At which share of Si replaced by Ge does the mean nearest-neighbour distance of Si (C2/m) reach 2.406 Å, within 0.005 Å? Answered by r2SCAN calculations in VASP 6.6.1. Only 0, 37.5, 62.5, 75 and 100 % are available as settings.

At 37.5 % the result is 2.363 Å. The result is too low. To find the direction, a run at 75 % follows: 2.403 Å. The target of 2.406 Å is met within tolerance, so the search stops here.